Using VASP with PBE, we search for the biaxial strain in the (010) plane that brings the volume per atom of SiO2 (C2/c) to 16.2 Å³ within 0.1 Å³. Calculations are available only at -1.6, -0.8, 0, +0.8 and +1.6 %.

The first run, at 0 %, gives 15.6 Å³. +1.6 % is chosen next because the value is too low and stretching a crystal usually gives it more volume. This run gives 16.2 Å³. This lies within the tolerance, and the search ends after two runs.